### Setting the ionisation energy of Al2GaSb2As (Imm2) through the thickness of a film with (100) faces

The thickness of a film with (100) faces is sought at which the ionisation energy of Al2GaSb2As (Imm2) reaches 5.036 eV, within 0.010 eV. This is answered by calculations with PBE+D3 in GPAW 26.7.0. The crystal structures were relaxed beforehand with r2SCAN. This is a different method. Runs are possible only at 4.3, 6.4, 8.6 and 10.7 Å.

First, 8.6 Å is tried. It gives 4.795 eV. This result is too low. To find the direction, a second run is needed. At 4.3 Å, it gives 5.038 eV. The tolerance is met, so no further runs are needed.